The study searches 10 crystals of two elements for one with a density of 5.58 g/cm³, within 0.30 g/cm³. We compute the density for one candidate after another, using PBE in VASP 6.6.1.

We start from the mean atomic mass, which the table gives for each candidate.

| candidate | structure | mean atomic mass (u) |
|---|---|---|
| MoH6 | Pm-3m | 15 |
| Hg5O3 | Im-3m | 131 |
| Ti2Ga3 | P-3m1 | 61 |
| TaTl | zinc blende | 193 |
| Pb2H | CdI2 type | 138 |
| TiSi | Pnma | 38 |
| KTi2 | fluorite | 45 |
| AuBi | zinc blende | 203 |
| Cs3C5 | Pm-3m | 57 |
| GaGe2 | I4/mmm | 72 |

Earlier results for crystals of two elements show that those with a higher mean atomic mass mostly have a higher density. This guides the choice of candidates.

Hg5O3 comes first and gives 12.82 g/cm³. Too high. The next candidate, MoH6, has a lower mean atomic mass (15 u) and yields 4.96 g/cm³. From a linear estimate, the target lies at a mean atomic mass of about 24 u. Among the candidates left, TiSi is closest with 38 u, giving 4.23 g/cm³. TiSi breaks the rule of thumb, since its result moves away from the target. Other factors besides the mean atomic mass matter, so the search continues. Since the value lies below the target, we choose a higher mean atomic mass and calculate Ti2Ga3 (61 u), which gives 5.59 g/cm³. This crystal is the one the search looks for, so it ends here.